## Crystals of four elements: selection by longitudinal speed of sound

Target: a longitudinal speed of sound of 7.0 km/s, within 0.2 km/s, among 15 crystals of four elements. Each candidate is calculated separately with MACE-MPA-0+D3(BJ) in MACE. For all candidates the mean atomic mass is available in advance, as listed below.

```
candidate,mean atomic mass (u)
Sc2GaInO6 (Cm),37.0
ZnIn6SiN8 (Pm),55.9
Ba2CaTi3O9 (Cmmm),40.2
YScCO (P6_3mc),40.5
LaLuAl2O6 (P-3m1),46.4
Zn3Cd2Se2S3 (R3m),67.5
Sr2TaBiO6 (C2/m),66.1
Li4Ta3NbO12 (R3),42.8
MgHfTiO5 (Amm2),41.3
LaMg2TaO6 (C2/m),46.4
Y2Sc2AlN5 (R-3m),36.5
NaLiTa2O6 (Fm-3m),48.8
SiGe2SnO8 (Cmmm),35.0
Cd2SiSnO6 (R3),46.8
Cs2BiSbO4 (P1),82.6
```

In earlier results for crystals of four elements, mean atomic mass and longitudinal speed of sound mostly move in opposite directions, with a higher mean atomic mass corresponding to a lower longitudinal speed of sound. Candidates are chosen accordingly.

First, Sr2TaBiO6 is calculated, giving 5.1 km/s. The result is too low. NaLiTa2O6, with a lower mean atomic mass of 48.8 u, follows and gives 7.1 km/s. With a deviation from 7.0 km/s inside the tolerance, this crystal is the one sought.